Task for InAs (zinc blende): tune the pressure until the maximum zone-centre phonon frequency without LO shift hits 225.16 cm⁻¹, within 0.80 cm⁻¹. All runs use r2SCAN in VASP. The setup allows runs at 0, 1, 2, 3 and 4 GPa and at no other settings.

We start at 0 GPa and get 210.18 cm⁻¹. Since the first run already uses an extreme setting and its value is too low, the search can only move one way. 1 GPa is next and gives 215.11 cm⁻¹. We fit a straight line to the last two runs, which hits the target near 3.0 GPa. The run at 3 GPa, closest to that, gives 223.46 cm⁻¹. The last step goes the right way but not far enough. We move on to 4 GPa and get 227.36 cm⁻¹. Neither 3 GPa nor 4 GPa gives a result within the tolerance of the target value, although 225.16 cm⁻¹ lies between them and the two settings are neighbours. 3 GPa is closer, at 223.46 cm⁻¹. Drawing a straight line between the two results, the target falls at about 3.4 GPa.